## Adjusting the share of V replaced by Zr to reach a set lattice parameter a in V (bcc)

Using PBEsol in VASP 6.6.1, we determined the share of V replaced by Zr required for the lattice parameter a of V (bcc) to equal 2.9583 Å within 0.0300 Å. Runs are available at 0, 25, 50, 75 and 100 % and at no other settings.

At 50 %, the initial run gave a value of 3.2877 Å. As this exceeds the target and the direction of change was not yet known, we performed a further calculation at 75 %, which yielded 3.4129 Å. This moved away from the target. We therefore turned to the opposite side and calculated at 25 %, obtaining 3.1065 Å. A straight line through the last two points reaches the target at about 1 %. The nearest available setting is 0 %, which gave 2.9588 Å. The result is within the tolerance, and no further runs were needed. In total the search took four runs.